## Searching crystals of space group Fm-3m for a target density

Which of these 13 crystals of space group Fm-3m has a density of 17.85 g/cm³, within 0.40 g/cm³? The density is calculated for one candidate at a time with RPBE in GPAW 26.7.0.

Already known for all candidates is the mean atomic mass, listed below.

```
candidate  mean atomic mass (u)
Fe3Ge                     60.04
LaLuAl2O6                 46.38
BaSrTi2O6                 41.67
LaScAl2O6                 33.38
Fe3Si                     48.91
Au3W                     193.69
GaFe3                     59.31
Ba2SnPbO6                 69.66
Ta3Fe                    149.67
Ba2ZrSnO6                 58.06
K2TaNbO6                  44.80
AlFe3                     48.63
In3Bi                    138.36
```

We can use a trend seen before in crystals of space group Fm-3m: a higher mean atomic mass mostly comes with a higher density. It points to the next candidate.

First up is Ba2SnPbO6, with a density of 7.27 g/cm³. The value falls short, so we pick Au3W, with a higher mean atomic mass of 193.69 u. Its result is 18.09 g/cm³. This crystal meets the target, and we stop.